### Setting the strain normal to the plane of InAlN2 (P3m1) by biaxial strain in the (10-10) plane

For InAlN2 (P3m1), which biaxial strain in the (10-10) plane gives a strain normal to the plane of 1.564 % within 0.200 %? Calculations with LDA in SIESTA answer this. We can run at -2, -1, +1 and +2 % and at no other setting.

At -1 %, the first calculation gives 0.812 %. The value so far is too low. Since a crystal that is stretched in a plane usually gets thinner across it, the next setting is -2 %. It gives 1.654 %. The target was 1.564 %. This result is within the tolerance, so the search stops.